I sought the share of Si replaced by Ti at which the band gap of SiO2 (P6_3/mmc) comes to 3.833 eV with a tolerance of 0.020 eV, running r2SCAN calculations in VASP at several settings. Calculations are available only at the following settings: 0, 25, 50, 75 and 100 %.

The first run, at 25 %, gives 4.729 eV.

This is too high. Since one run does not tell me in which direction to move, I made a second run at 75 %, which gives 3.820 eV. The result falls within the tolerance, and two runs were enough to reach it.